**Ga4TeSeS2 (single layer): share of Ga replaced by Al required for a given film height**

Problem: at which share of Ga replaced by Al does the film height of Ga4TeSeS2 (single layer) reach 5.046 Å, within 0.008 Å? Calculations with PBEsol in GPAW answer this. Only the following settings are available for calculation: 0, 25, 50, 75 and 100 %.

Starting at 25 % gives 4.917 Å.

The value lies below the target. With only one run, the direction is unknown, so 75 % is tried next. It yields 4.974 Å.

Not yet far enough. Continuing to 100 % yields 5.048 Å.

This meets the target 5.046 Å within the tolerance. The search ends, having taken three runs.

The runs described above are listed below in the order in which they were made.

| share replaced (%) | height (Å) |
|---|---|
| 25 | 4.917 |
| 75 | 4.974 |
| 100 | 5.048 |